### Finding a crystal with a wanted bulk modulus among crystals of space group P3m1 that contain nitrogen

This search goes through 12 crystals of space group P3m1 that contain nitrogen looking for a bulk modulus of 139.85 GPa within 4.00 GPa. The bulk modulus of each candidate comes from a separate PBE calculation in the unnamed plane-wave code.

Earlier calculations give the volume per atom of all candidates, collected in the following table.

```
candidate,volume per atom (Å³)
In2PN,20.985
Ga5In3N8,13.334
YAlInN3,12.093
AlBAsN,12.593
AlBPN,11.638
Sc2Al3InN6,12.803
Sc2GaN3,13.555
ScAl3In2N6,13.036
NbMo3C2N2,10.509
MgSiN2,11.094
ScAl3Ga2N6,11.652
ZrHfCN,12.426
```

Among crystals of space group P3m1 that contain nitrogen, a larger volume per atom has mostly gone with a lower bulk modulus in earlier results, and the search uses this to choose candidates. We start with YAlInN3, which gives 175.91 GPa. Too high, so we pick a candidate with a larger volume per atom. Sc2GaN3 has 13.555 Å³ and gives 137.82 GPa. This is the crystal we were looking for, and the search ends here.